**Finding the pressure at which AlNi (CsCl type) reaches a set mean nearest-neighbour distance**

Goal: a mean nearest-neighbour distance of 2.4801 Å for AlNi (CsCl type), within 0.0020 Å, by adjusting the pressure. All runs use PBEsol in Quantum ESPRESSO 7.5. In this workflow I am limited to the settings 0, 2.5, 5 and 7.5 GPa.

I start at 5 GPa, which gives 2.4557 Å.

So far the result has been too low. Pressure usually brings the atoms closer together, which is why I chose 0 GPa for the next run. The result was 2.4791 Å.

That is within the tolerance, so the search stops here.